**Which of the sheets that contain indium has the wanted minimum direct gap**

Problem: which of 15 sheets that contain indium has a minimum direct gap of 1.305 eV, to within 0.060 eV? We calculate the minimum direct gap with PBE+D3(BJ) in GPAW, one candidate at a time. Earlier calculations give the mean nearest-neighbour distance of each candidate, as listed in the table below.

| candidate | form | mean nearest-neighbour distance (Å) |
|---|---|---|
| AlGaIn2Te2Se2 | 2 layers | 2.5830 |
| Ga2In4TeSe5 | single layer | 2.5978 |
| InSb3Te6 | 2 layers | 2.9841 |
| Ga3InSe4 | single layer | 2.4976 |
| In2TeSe | parallel, Se over a hollow | 2.7469 |
| Ga5InSe4S2 | single layer | 2.4326 |
| InSbSe3 | single layer | 2.7656 |
| Ga4In2Se3S3 | single layer | 2.4326 |
| ScInS3 | single layer | 2.5065 |
| InSbTe2Se | 3 layers | 2.9236 |
| In8Se5S3 | single layer | 2.5870 |
| Ga5InTe6 | 2 layers | 2.5922 |
| Ga5In3Se8 | 2 layers | 2.5141 |
| ScInTe2S | parallel, S over In | 2.7499 |
| GaIn3Te4 | 3 layers | 2.7317 |

For sheets that contain indium, earlier results suggest a simple rule: a larger mean nearest-neighbour distance usually means a smaller minimum direct gap. We let this rule steer the search. The first candidate is InSb3Te6, and its minimum direct gap comes out as 0.482 eV. With the value too low, the next choice is GaIn3Te4, which has a smaller mean nearest-neighbour distance of 2.7317 Å and gives 0.694 eV. The result is below target, so Ga5In3Se8, with a smaller mean nearest-neighbour distance of 2.5141 Å, is next. It gives 1.304 eV. So this is the crystal we were looking for.